Sought: a crystal among 9 crystals of space group R-3m with an elastic constant C12 of 72.2 GPa, to within 4.0 GPa. Calculations use SevenNet-l3i5 in SevenNet, one candidate after another. The table lists the volume per atom for each candidate, taken from earlier calculations.

| candidate | volume per atom (Å³) |
|---|---|
| Cu3Rh3Sn2 | 15.25 |
| GeSb2S4 | 23.67 |
| Mg2InN | 17.53 |
| ScNbC2 | 11.93 |
| Mg5Zn2O7 | 9.80 |
| Mn2Ni4HgGe | 12.96 |
| SrZnO2 | 19.49 |
| ZrGe5N8 | 10.96 |
| RbBiO2 | 19.27 |

For crystals of space group R-3m, earlier results show that the elastic constant C12 is mostly lower when the volume per atom is larger, so the next candidate is chosen with that in mind. The first candidate is Cu3Rh3Sn2, and its elastic constant C12 comes out as 151.8 GPa. Too high, so the search moves to a larger volume per atom. GeSb2S4, at 23.67 Å³, gives 40.7 GPa. Too low, so the search moves to a smaller volume per atom. RbBiO2, at 19.27 Å³, gives 45.3 GPa. That is too low, so a crystal with a smaller volume per atom comes next: Mg2InN, with 17.53 Å³. It gives 56.7 GPa. After four runs, the search ends without a match. The results and the search rule point to a volume per atom between 15.25 Å³ and 17.53 Å³, and none of the remaining untried candidates lies in that range. The closest was Mg2InN, with 56.7 GPa.